For CaIrS2O (Cmcm), the pressure was varied to bring the change in volume per atom to -9.4 %, within 0.3 %. Each run was a PBE calculation in VASP 6.6.1. Because runs were possible at 2.5, 5, 7.5 and 10 GPa only, the search was restricted to this set of settings.

At 2.5 GPa, the first calculation gave -3.0 %. Since the first run had been at the end of the available settings and its value was too high, the remaining candidates all lay on one side. Running 5 GPa next gave -5.5 %. A straight line through the last two runs reached the target at about 8.9 GPa. The nearest available setting was 10 GPa, which gave -9.6 %. As this was close enough to -9.4 %, the search was finished.